At which pressure does the density of Si (Pm-3m) come to 3.05 g/cm³, within 0.02 g/cm³? This is determined by calculations with PBE in VASP. Runs can only be made at the following settings: 0, 2.5, 5 and 10 GPa.

Run 1 at 0 GPa: 2.88 g/cm³. Status: the value is too low. It is known that pressure raises the density. Setting 2.5 GPa lies on the side this indicates, and its result is 2.95 g/cm³. The last two runs, joined by a straight line, point to roughly 6.1 GPa. Run at 5 GPa: 3.01 g/cm³. Not far enough yet. At 10 GPa, further along, the value is 3.12 g/cm³. The search stops here without a result inside the tolerance. The target, 3.05 g/cm³, falls between the values from the neighbouring settings 5 GPa and 10 GPa. Setting 5 GPa gives the closest value, 3.01 g/cm³. By linear interpolation, the target would be reached at about 6.8 GPa.

The table below lists all runs described above, in the order in which they were made.

<table>
<tr><th>pressure (GPa)</th><th>density (g/cm³)</th></tr>
<tr><td>0</td><td>2.88</td></tr>
<tr><td>2.5</td><td>2.95</td></tr>
<tr><td>5</td><td>3.01</td></tr>
<tr><td>10</td><td>3.12</td></tr>
</table>